### BaCuTe2 (P4/nmm): finding the biaxial strain in the (001) plane for a given volume per atom

For BaCuTe2 (P4/nmm), which biaxial strain in the (001) plane gives a volume per atom of 29.781 Å³, within 0.030 Å³? Each run is a PBEsol calculation in the unnamed code. Runs can be made only at -0.5, 0, +0.5 and +1 %. Settings in between cannot be run.

At 0 %, the first run gives 29.389 Å³. Because stretching a crystal usually gives it more volume and the current value is too low, the next setting to try is +1 %. This yields 29.788 Å³. The target was 29.781 Å³. This result is within the tolerance, so the search ends.